## Finding the biaxial strain in the (001) plane that gives KTaO3 (cubic perovskite) a target density

Problem: find the biaxial strain in the (001) plane for which the density of KTaO3 (cubic perovskite) is 6.958 g/cm³, within 0.030 g/cm³. Method: calculations with PBE, carried out in VASP. Runs are possible at -2.4, -1.2, 0, +1.2 and +2.4 % and at no other setting.

At 0 %, the first calculation gives 6.809 g/cm³.

It is known that stretching a crystal usually lowers its density. Since the value so far is too low, this points the search toward -2.4 %, and that setting gives 7.083 g/cm³.

A straight line through the last two runs reaches the target at about -1.3 %. The nearest available setting is -1.2 %, which gives 6.944 g/cm³.

That result is close enough to 6.958 g/cm³, and the search stops after three runs.